**Matching a wanted band gap among crystals of space group R3m that contain sulfur**

The question is which of 10 crystals of space group R3m that contain sulfur has a band gap of 3.4 eV, within 0.1 eV. The band gap is calculated with HSE06 in the unnamed code, for one candidate at a time. These calculations start from structures relaxed with PBEsol. The table lists each candidate with its mean atomic mass, which is already known.

```
candidate	mean atomic mass (u)
Zn5Te2Se2S	77.2
YAuSO	83.5
Zn5Hg2Te6S	109.0
Zn2Hg2TeSe2S	106.2
Zn5Se2S3	58.1
Hg5Te2Se2S	144.8
ZnS	48.7
MgZn4Se4S	63.4
Cd5Te2Se2S	100.7
GeSnSeS	75.6
```

Earlier results for crystals of space group R3m that contain sulfur show that those with a higher mean atomic mass mostly have a smaller band gap. This guides the choice.

The search begins with Zn2Hg2TeSe2S, which gives 0.0 eV. This falls short of the target. The next crystal, ZnS, has a lower mean atomic mass of 48.7 u. Its result is 3.5 eV. That matches the target. No further crystal needs to be checked.